We want to find the biaxial strain in the (001) plane at which Hf2TiSiO8 (Cmm2) has an effective hole mass of 2.068 mₑ, to within 0.008 mₑ, using LDA calculations in SIESTA. All structures were first relaxed with PBEsol and then used as they were. Calculations are available only at the following settings: -3, -2, -1 and 0 %.

The first run, at 0 %, gives 2.208 mₑ. Starting at the limit of the range, the first run gave too high a value. The remaining settings all lie on one side of it. Of these, −1 % comes next. Its run gives 2.106 mₑ. Since the last step helped but fell short, we take a further step to −3 %, which gives 2.046 mₑ. Following a straight line through the previous two results leads to about −2.3 %, so the next run is at −2 %. It gives 2.066 mₑ. Since this agrees with 2.068 mₑ within the tolerance, the search is complete after four runs.